### Which shear strain between [100] and [001] gives MnW (Cmmm) the wanted mean nearest-neighbour distance

I want to know at which shear strain between [100] and [001] the mean nearest-neighbour distance of MnW (Cmmm) reaches 2.584 Å, within 0.002 Å. I answer this with PBE calculations in the unnamed plane-wave code. The available runs cover 0, +1.12, +2.25 and +3.38 % and nothing in between.

The run at +2.25 % comes out at 2.555 Å.

The result lies below the target. I do not yet know which way to go, so I try 0 %, which gives 2.584 Å. That is within the tolerance, so I ended the search here after two runs.